Among 14 crystals of space group C2/m, we look for a band gap of 0.5 eV, within 0.1 eV, and run LDA in VASP 6.6.1 on one candidate at a time.

Each candidate already has a calculated mean nearest-neighbour distance, shown in the table.

| candidate | mean nearest-neighbour distance (Å) |
|---|---|
| Si3Ge | 2.35 |
| Hf2SiGeO8 | 1.86 |
| Co3Pd2PtO6 | 1.89 |
| In2Si2O7 | 1.71 |
| Hf2Ta3 | 2.82 |
| TaNbV2S8 | 2.32 |
| SnPb5Te6 | 3.16 |
| AlInCu2O4 | 1.87 |
| TaMo5N6 | 2.15 |
| ZrHf3O8 | 2.06 |
| TaNbV2O8 | 1.95 |
| Y6InBN8 | 2.05 |
| MgSn2O4 | 2.04 |
| WMoSi2Ge2 | 2.61 |

The search draws on earlier results for crystals of space group C2/m, in which the band gap is mostly smaller where the mean nearest-neighbour distance is larger. The search starts with Hf2Ta3 and yields 0.0 eV. Since the value lies below the target, we choose a smaller mean nearest-neighbour distance and calculate WMoSi2Ge2 (2.61 Å), which gives 0.0 eV. The result falls short of the target. We therefore pick Si3Ge, whose mean nearest-neighbour distance is smaller at 2.35 Å, and obtain 0.4 eV. It is the crystal the search is after, so no further candidate is checked.